Goal: a volume per atom of 14.76 Å³ (within 0.03 Å³) for LaYO3 (Cm), reached by changing the biaxial strain in the (001) plane. Calculations were done with LDA in VASP. Runs were only possible at -1, 0, +1 and +2 %.

At -1 %, the first calculation gave 14.48 Å³. Because stretching a crystal usually gives it more volume and the last result was too low, the next setting followed directly: +1 %. Its run gave 14.83 Å³. The target lay between the results at -1 % and +1 %, so the next run was at 0 %, between the two. It gave 14.66 Å³. We found no setting that hit 14.76 Å³ within the tolerance. The neighbouring settings 0 % and +1 % fell on either side of it, and the closer result came from +1 %, at 14.83 Å³. A straight line through both results crossed the target near +0.6 %.